Which biaxial strain in the (10-10) plane sets the strain normal to the plane of InCuO2 (R-3m) to a given value

Calculations with PET-OMat-S in UPET were used to find the biaxial strain in the (10-10) plane at which the strain normal to the plane of InCuO2 (R-3m) is -0.862 %, within 0.090 %. There are no runs outside -1, -0.5, +0.5 and +1 %, so intermediate settings cannot be checked.

First run, at +0.5 %: -0.454 %.

Current result: too high. A crystal that is stretched in a plane usually gets thinner across it, so the correction points one way, and +1 % is the next run. It gives -0.916 %. That is within the tolerance of the target, so the search stops here after two runs.